We look for the share of Nb replaced by Zr that brings the lattice parameter c of Nb2W2Mo (Cm) to 7.140 Å. A deviation of 0.002 Å is allowed. The method is PBEsol, in VASP. The available settings are 0, 10, 16.67 and 25 %, and no others.

First run: 10 %. Result: 7.152 Å. Too high, and one run gives no direction. A second run follows at 25 %. It gives 7.172 Å. Draw a straight line through the last two results. It meets the target near 1.0 %. So the next run is at 0 %, which gives 7.140 Å. The value lies within the tolerance, so we stop.